At which biaxial strain in the (001) plane does the in-plane stress of NiPdGe2 (P2_1/m) reach −3.0 GPa? We allow a tolerance of 0.6 GPa and find the answer with LDA calculations in VASP 6.6.1. It helps to know from the start that runs are possible only at -3, -1.5, +1.5 and +3 % and at no setting in between.

To start, we run the calculation at +3 %. It gives 5.4 GPa. The value so far is too high. We know that more stretching needs more tensile stress, so the next setting should lie on the side this points to. We try +1.5 %, which gives 2.9 GPa. A linear estimate from the last two runs puts the target at about −2.0 %. The nearest setting we can use is −1.5 %, which gives −3.2 GPa. We have reached −3.0 GPa within the tolerance, and the search ends here.